At which shear strain between [100] and [010] does GaAlSb2 (Pmc2_1) reach a minimum direct gap of 0.525 eV, within 0.010 eV? Runs with MS2 in GPAW answer this. Geometry came from a prior PBE relaxation. The available settings are 0, +1.8, +3.6 and +5.4 %, and no others can be run.

The first calculation, at 0 %, returns 0.729 eV.

Too high on the first run, which already used an extreme setting. The search can only continue on the opposite side. +3.6 % gives 0.607 eV.

Drawing a line through the last two results gives about +6.0 %. At +5.4 % the result is 0.528 eV.

That meets the target of 0.525 eV within tolerance. Search closed after three runs.

The table gives all runs described here, in chronological order.

\begin{tabular}{lr}
\hline
strain (\%) & minimum direct gap (eV) \\
\hline
0 & 0.729 \\
3.6 & 0.607 \\
5.4 & 0.528 \\
\hline
\end{tabular}